At what pressure does AlGaBN3 (P3m1) get a band gap of 3.363 eV, within 0.009 eV? Calculations with PBEsol in GPAW answer that. For the structures themselves, a prior relaxation with PBE was used. Keep in mind that calculations could only be done for 0, 1.5, 3, 4.5 and 6 GPa.

First try: 0 GPa, which gives 3.229 eV. With the first run at the end of the range already too low, the search could only move one way. Running 3 GPa gave 3.319 eV. Drawing a straight line through the last two points puts the target near 4.5 GPa. At 4.5 GPa, the closest setting available, the result is 3.362 eV. That is within tolerance of the target, so the search stops here.